We sought the share of Sc replaced by Li at which the lattice parameter a of Sc (fcc) reaches 4.40 Å, within 0.01 Å. The lattice parameter a was calculated with PET-OMat-S in UPET 0.3.1. Only 0, 25, 75 and 100 % are available as settings for the runs.

The run at 0 % gives 4.62 Å. An extreme setting was tried first. It gave a value that was too high, which left settings on one side only. The second run, with 25 %, gave 4.54 Å. A straight line through the last two runs points to about 69 %. The run at 75 %, the nearest setting, gives 4.40 Å. The target was 4.40 Å, and this result is within the tolerance. The search ended after three runs.